# Finding the biaxial strain in the (100) plane that gives Sc3Al2N5 (C2/m) a chosen density

This search looks for the biaxial strain in the (100) plane that gives Sc3Al2N5 (C2/m) a density of 4.341 g/cm³, to within 0.020 g/cm³. Each run is a PET-MAD-S 1.6 calculation in UPET 0.3.1. Calculations are available only at -4.5, -3, -1.5 and 0 %.

The search starts at -4.5 %. This gives 4.554 g/cm³.

The result so far was too high. Since stretching a crystal usually lowers its density, the next run used -1.5 %. It gave 4.350 g/cm³.

This is within the tolerance, and the search ended.